### Matching a wanted ionisation energy among films with (010) faces

Which of 10 films with (010) faces has an ionisation energy of 5.571 eV, give or take 0.040 eV? To answer this, we calculate the ionisation energy of one candidate after another, using rev-vdW-DF2 in CP2K. The crystal structures used here had been relaxed beforehand with r2SCAN.

For every candidate the band gap is known from earlier calculations, and the table below summarises these values.

| candidate | crystal structure | film | band gap (eV) |
|---|---|---|---|
| RuPSe(010) | P2_1/c | 5.9 Å | 0.2 |
| AlGa3PN3(010) | Cm | 5.0 Å | 1.3 |
| GaAlN2(010) | Cm | 4.7 Å | 1.6 |
| GaIn2AsP2(010) | Imm2 | 18.4 Å | 0.6 |
| Al2GaAsP2(010) | Imm2 | 3.9 Å | 2.1 |
| LiInSe2(010) | Pna2_1 | 4.2 Å | 2.2 |
| MgSiN2(010) | Pna2_1 | 12.9 Å | 3.0 |
| Al4GaSb5(010) | Imm2 | 10.9 Å | 0.6 |
| BaTiAg2S4(010) | I222 | 3.5 Å | 1.6 |
| ScAl5N6(010) | C2/m | 13.2 Å | 1.0 |

We can guide the search with a trend seen in earlier results for films with (010) faces: where the band gap is larger, the ionisation energy is mostly higher as well.

The first candidate is BaTiAg2S4(010), and the calculation gives 5.876 eV. Too high. A crystal with a smaller band gap should bring us closer, so we try ScAl5N6(010) with 1.0 eV, which gives 4.829 eV. From the last two results, a linear estimate gives a band gap of roughly 1.4 eV. Among the candidates left, AlGa3PN3(010) is nearest with 1.3 eV. The result is 5.551 eV. This crystal is therefore the one we were looking for, and the search ends here.